Here 14 crystals that contain phosphorus are checked one at a time for a mean nearest-neighbour distance of 2.25 Å, to within 0.03 Å, using SevenNet-l3i5 in SevenNet.

Already known for all candidates is the mean atomic mass, listed below.

| candidate | structure | mean atomic mass (u) |
|---|---|---|
| MgZnSi2P3N | P1 | 31.60 |
| CuSi2P3 | Imm2 | 35.44 |
| Y4PN3 | Pm-3m | 53.58 |
| Ta2Nb3P5 | C2/m | 79.55 |
| CsLaP2O7 | P4/mmm | 40.52 |
| Na3Bi2PS6 | P-3m1 | 59.19 |
| Al2In2As3P | Pmm2 | 67.42 |
| InPS2 | P-6m2 | 52.48 |
| Ga5InSb3P3 | Cm | 76.80 |
| HgRuP2 | R3m | 90.90 |
| Al2Ga5InP8 | I-4 | 47.82 |
| Zn2PH | P-6m2 | 40.69 |
| Al2SbP | P-4m2 | 51.67 |
| BaAsP | P6/mmm | 81.08 |

Among crystals that contain phosphorus, a higher mean atomic mass has mostly gone with a larger mean nearest-neighbour distance in earlier results. That guides the choice here.

For Al2SbP, the first candidate, the calculation gives 2.50 Å. The last result sits above the target. Next comes CuSi2P3, with its lower mean atomic mass of 35.44 u, and it gives 2.24 Å. This crystal meets the target, and we stop.